# Locating a wanted elastic constant C33 among crystals of space group P6/mmm

To find an elastic constant C33 of 393.9 GPa, within 10.0 GPa, among 15 crystals of space group P6/mmm, we evaluate the candidates one at a time with SevenNet-0 in SevenNet. Previous calculations fix the mean nearest-neighbour distance of every candidate. The table below gathers these results.

```
candidate	mean nearest-neighbour distance (Å)
LiGa2	2.6927
FeB2	1.9130
AlB2	1.9546
TiB2	1.9626
TaB2	2.0107
TaCo6Ge6	2.4550
Pb2Bi	3.3308
Mn3ZnGe2	2.4775
NaAlPt3	2.6410
BaGa5	2.8798
SrLaCu10	2.6092
ScTi6Sn6	2.8995
YbPd5	2.7433
CrB2	1.9010
NaPt3C	2.3102
```

Earlier results for crystals of space group P6/mmm show that those with a larger mean nearest-neighbour distance mostly have a lower elastic constant C33, and this guides the choice of the next candidate.

The search starts with NaAlPt3, whose elastic constant C33 comes out at 235.3 GPa.

The result falls short of the target. We turn to a crystal with a smaller mean nearest-neighbour distance, TaB2 with 2.0107 Å, and obtain 434.1 GPa.

That is too high, so the next candidate has a larger mean nearest-neighbour distance: NaPt3C, at 2.3102 Å. It gives 386.5 GPa.

This crystal fits the target of 393.9 GPa, and the search concludes after three runs in total.